We search for the share of Co replaced by Zn that sets the lattice parameter a of YCo5 (P6/mmm) to 4.8448 Å within 0.0020 Å. Each run uses PBEsol in VASP 6.6.1. Calculations are available only at 0, 3.33, 6.67 and 10 %.

The initial setting is 6.67 %. It yields 4.8518 Å. The first value is too high. To learn which way to move, we run at 3.33 %. This gives 4.8401 Å. The search ends without a setting inside the tolerance. The target, 4.8448 Å, falls between the results of the neighbours 3.33 % and 6.67 %. Of these, 3.33 % is closer, at 4.8401 Å. A linear estimate places the target at about 4.7 %.